I search 12 crystals of space group P-4m2 for a transverse speed of sound of 2.14 km/s, within 0.10 km/s, calculating each candidate in turn with PBEsol in Quantum ESPRESSO.

I start from the known mean atomic mass of the candidates, listed here.

```
candidate,mean atomic mass (u)
InAlSb2,96.33
SiGe2C,46.34
GaBAs2,57.59
Si3Ge,39.22
GeSnPb2,151.44
B2AsP,31.88
Ga2AsP,61.34
ScAl2Ga3N6,32.68
Si2GeSn,61.88
ZnHgS2,82.52
Al2AsP,39.96
SiSnC2,42.70
```

In earlier results for crystals of space group P-4m2, the transverse speed of sound mostly went down when the mean atomic mass went up. This guides the search.

I start with GaBAs2, which gives 3.54 km/s.

That is too high, so I take a crystal with a higher mean atomic mass next: InAlSb2, whose mean atomic mass is 96.33 u. It gives 2.21 km/s.

This is the crystal I was looking for, so the search ends here.